Setting the minimum direct gap of TaNbO5 (P2/m) by adjusting the biaxial strain in the (001) plane

The aim is to find the biaxial strain in the (001) plane giving TaNbO5 (P2/m) a minimum direct gap of 4.43 eV, accurate to 0.01 eV. Each run is an HSE06@PBE calculation in GPAW 26.7.0. The geometries used here come from an earlier relaxation with PBE. Only the settings 0, +0.75, +1.5 and +2.25 % are available for runs.

A first calculation at 0 % yields 4.53 eV.
The first run used the setting at one end of the range, and its value came out too high. That leaves only the settings on one side, so +0.75 % is tried next. It gives 4.49 eV.
The last step went the right way but not far enough, so the next run is at +2.25 %, further on. It gives 4.43 eV.
This meets the target of 4.43 eV within the tolerance, so no further runs are needed.

The runs mentioned on this page are tabulated below in the sequence they were done.

```
strain (%)  minimum direct gap (eV)
0                              4.53
0.75                           4.49
2.25                           4.43
```